We have 10 crystals of space group Imma that contain sulfur. We want one whose Debye temperature is 279.59 K, give or take 3.00 K. Candidates are calculated one by one with MACE-MPA-0 in MACE 0.3.16.

The table shows the mean nearest-neighbour distance for every candidate, taken from earlier calculations.

| candidate | mean nearest-neighbour distance (Å) |
|---|---|
| TiCrAgS4 | 2.4451 |
| HfSnS4 | 2.5701 |
| MgZnSiS4 | 2.3567 |
| CsAlSO | 2.2949 |
| Ca3GeS | 2.7839 |
| Sr3SiS | 2.9621 |
| MgZnGeS4 | 2.4357 |
| ZrSnS4 | 2.5845 |
| ScInFeS4 | 2.4124 |
| SnSO | 2.2869 |

Earlier results for crystals of space group Imma that contain sulfur show a pattern. Those with a larger mean nearest-neighbour distance mostly have a lower Debye temperature. This guides our choice.

The first candidate is SnSO. Its Debye temperature comes out at 295.43 K.

This is above the target. Next comes MgZnSiS4, whose mean nearest-neighbour distance is larger: 2.3567 Å. It gives 374.03 K.

MgZnSiS4 does not follow the rule of thumb. Its result is further from the target. Other things besides the mean nearest-neighbour distance matter, so we press on. A larger mean nearest-neighbour distance should bring the value down. So we try Ca3GeS, at 2.7839 Å. The result is 243.96 K.

Too low. The next candidate should have a smaller mean nearest-neighbour distance. We take ZrSnS4 (2.5845 Å), which gives 277.51 K.

The search ends here. This crystal is the one.